For a set of 10 films that contain gadolinium, the task is to find one with an ionisation energy of 5.3 eV, within 0.1 eV. Candidates are calculated one by one with PBE in VASP.

Values of band gap from earlier calculations are collected for all candidates in the following table.

| candidate | crystal structure | film | band gap (eV) |
|---|---|---|---|
| GdInN2(11-20) | R-3m | 3.5 Å | 0.266 |
| GdCl3(0001) | P6_3/m | 8.1 Å | 1.683 |
| GdVO4(110) | I4_1/amd | 5.1 Å | 2.939 |
| KGdSeO(11-20) | R3m | 5.8 Å | 1.575 |
| GdH3O3(0001) | P6_3/m | 9.1 Å | 3.345 |
| GdO(110) | zinc blende | 7.6 Å | 0.243 |
| GdAgS2(11-20) | R3m | 8.8 Å | 0.899 |
| NaGdO2(001) | I4_1/amd | 5.3 Å | 2.421 |
| GdYSb2(11-20) | R-3m | 4.4 Å | 0.536 |
| Gd2O3(0001) | P-3m1 | 11.9 Å | 2.943 |

The next candidate was chosen using a trend from earlier results for films that contain gadolinium: a larger band gap mostly goes with a higher ionisation energy.

1. The first candidate is GdO(110), and its ionisation energy comes out as 2.9 eV.
2. Because this is too low, we move to a larger band gap and calculate NaGdO2(001), whose band gap is 2.421 eV. This gives 4.0 eV.
3. Since the value is too low, the next candidate is GdH3O3(0001), with a larger band gap of 3.345 eV. Its result is 5.3 eV.

The result matches the target of 5.3 eV within the tolerance, so this crystal is the one sought.